**Finding the right work function among films with (0001) faces that contain zirconium**

We search 11 films with (0001) faces that contain zirconium for a work function of 4.00 eV, within 0.04 eV, calculating one candidate after another with PBEsol as implemented in Quantum ESPRESSO.

The mean nearest-neighbour distance of every candidate is already known from earlier calculations. The table below collects these values.

```
candidate       crystal structure                     film  mean nearest-neighbour distance (Å)
Zr6CN2O(0001)                   –   10 Å, O at the surface                                 2.19
Zr6SiCN2(0001)                  –  10 Å, Si at the surface                                 2.27
ZrCu2P2(0001)               P-3m1                   18.3 Å                                 2.33
Zr3Nb2(0001)                    –  13 Å, Nb at the surface                                 2.97
Zr3N2(0001)                  R-3c                    7.8 Å                                 2.14
Zr3CN(0001)                   R-3                   21.1 Å                                 2.23
Zr3Ti2(0001)                    –  13 Å, Ti at the surface                                 2.94
YZr(0001)                       –  11 Å, Zr at the surface                                 3.18
Zr6BCN2(0001)                   –   10 Å, B at the surface                                 2.23
Zr3Al(0001)              P6_3/mmc                    5.0 Å                                 2.90
Zr3Hf(0001)              P6_3/mmc                   10.2 Å                                 3.01
```

For films with (0001) faces that contain zirconium, a larger mean nearest-neighbour distance has mostly gone along with a smaller work function in earlier results. That trend guides which candidate to try.

1. The search opens with Zr6SiCN2(0001), and its work function is 5.10 eV.
2. Too high, so a larger mean nearest-neighbour distance is called for. The next choice is YZr(0001), at 3.18 Å, and it yields 3.99 eV.

It therefore matches the target of 4.00 eV, and the search is complete.